The question is at which share of S replaced by Se the Young's modulus of YS (rock salt) reaches 113.5 GPa, within 2.0 GPa. Calculations with PBEsol in VASP 6.6.1 answer it. Only the settings 0, 25, 50, 75 and 100 % are available for runs.

The search starts at 100 %. The value there is 92.5 GPa. The opening run used the extreme setting at one end. Its value lay below the target. The remaining candidates all lie on one side of it. Of these, 50 % comes next. It yields 105.7 GPa. A straight line through the last two runs reaches the target at about 20 %. The nearest available setting is 25 %. It gives 113.9 GPa. This value counts as a match for the target of 113.5 GPa. The search ends here.